The question is which of 10 crystals that contain palladium has a transverse speed of sound of 2.09 km/s, within 0.01 km/s. The transverse speed of sound is calculated with EAM in LAMMPS 22 Jul 2025, for one candidate at a time. For each candidate, the mean nearest-neighbour distance is already known from earlier calculations. The following table gives these values.

| candidate | structure | mean nearest-neighbour distance (Å) |
|---|---|---|
| NiPd2Pt2 | Cm | 2.668 |
| FeCoPd | Imm2 | 2.575 |
| Fe3Pd4Pt | I4/mmm | 2.661 |
| Fe3NiPdPt | P3m1 | 2.444 |
| Fe3Co2Pd | P-3m1 | 2.466 |
| FeAuPd6 | P4/mmm | 2.713 |
| FePd | C2/m | 2.573 |
| Co2PdPt | C2/m | 2.614 |
| FeNiPdPt | P4/mmm | 2.591 |
| Fe7Pd6Pt | P4/mmm | 2.641 |

The choice is guided by earlier results. For crystals that contain palladium, those with a larger mean nearest-neighbour distance mostly show a lower transverse speed of sound.

First, Fe3Pd4Pt is calculated. The result is 2.26 km/s. The value is too high. So the search moves to a larger mean nearest-neighbour distance. The next candidate is FeAuPd6 (2.713 Å), which gives 1.96 km/s. By a linear estimate, the target needs a mean nearest-neighbour distance of about 2.690 Å. Among the remaining crystals, NiPd2Pt2 is closest (2.668 Å). It gives 2.05 km/s. No crystal met the target. The search rule and the computed values together suggest a mean nearest-neighbour distance of 2.661 Å to 2.668 Å. Every untried candidate lies outside this range. In total, three runs were made. The closest result was 2.05 km/s, obtained for NiPd2Pt2.